Among 9 films with (110) faces, which one reaches an ionisation energy of 4.39 eV, within 0.05 eV? Candidates are calculated one by one with PBE+D3 in SIESTA. For each candidate, the mean nearest-neighbour distance is available from earlier calculations:

| candidate | crystal structure | film | mean nearest-neighbour distance (Å) |
|---|---|---|---|
| CdS(110) | zinc blende | 12.4 Å | 2.5133 |
| InSb(110) | zinc blende | 11.7 Å | 2.8559 |
| ZnSe(110) | zinc blende | 4.0 Å | 2.4317 |
| AlN(110) | zinc blende | 9.3 Å | 1.8591 |
| CsF(110) | rock salt | 8.5 Å | 2.8287 |
| Zn5Se3S2(110) | – | 10 Å, S at the surface | 2.3809 |
| CdO(110) | zinc blende | 7.3 Å | 2.1627 |
| Zn5Se3O2(110) | – | 10 Å, O at the surface | 2.1982 |
| CsKF2(110) | P4/mmm | 11.7 Å | 2.7723 |

Going by earlier results for films with (110) faces, those with a larger mean nearest-neighbour distance mostly have a lower ionisation energy. This guides which one to try.

For CsKF2(110), the first candidate, the calculation gives 4.93 eV.

To bring the value down, InSb(110) is next, as its mean nearest-neighbour distance is larger (2.8559 Å). The result is 4.39 eV.

With that, the search is over, since this crystal meets the target within tolerance.